We look for a crystal among 12 films with (001) faces that contain gold with a density of states near the Fermi level of 0.252 states/eV per atom. A result within 0.020 states/eV per atom counts. Each candidate is calculated on its own with PBEsol in the unnamed plane-wave code. Earlier calculations give the mean nearest-neighbour distance for each candidate. They are listed in the table below.

```
candidate           crystal structure                    film  mean nearest-neighbour distance (Å)
Y5Sc10Au3Te12(001)                  –  9 Å, Sc at the surface                                2.836
InAu3BiSb(001)                 P2_1/m                   8.8 Å                                2.707
AlAu2(001)                     I4/mmm                   8.8 Å                                2.715
AuSn4(001)                       Ccce                   9.8 Å                                2.775
Gd10Y5Au3Te12(001)                  –  9 Å, Gd at the surface                                2.929
AuSn2(001)                       Pbca                  11.8 Å                                2.704
Y5AuTe4(001)                        –   9 Å, Y at the surface                                2.916
AlAuHg(001)                         –  9 Å, Hg at the surface                                2.798
BeAu(001)                       P2_13                   9.3 Å                                2.381
AlGaAu(001)                         –  9 Å, Ga at the surface                                2.736
Y5In10Au3Te12(001)                  –  9 Å, In at the surface                                2.903
InAu3Sb2(001)                  I4/mmm                   8.6 Å                                2.740
```

The choice was guided by earlier results for films with (001) faces that contain gold. In that group, those with a larger mean nearest-neighbour distance mostly have a higher density of states near the Fermi level.

Our first candidate is InAu3Sb2(001), with a calculated density of states near the Fermi level of 0.380 states/eV per atom. The result is above the target. The next candidate should have a smaller mean nearest-neighbour distance. We choose AuSn2(001), at 2.704 Å. It gives 0.435 states/eV per atom. AuSn2(001) did not behave as expected. Its result is further from the target. This shows that mean nearest-neighbour distance is not the only factor. We keep searching. Since the result is too high, we look for a smaller mean nearest-neighbour distance. BeAu(001) has 2.381 Å. Its result is 0.260 states/eV per atom. This result is within the tolerance, so the search is over. This is the crystal we wanted.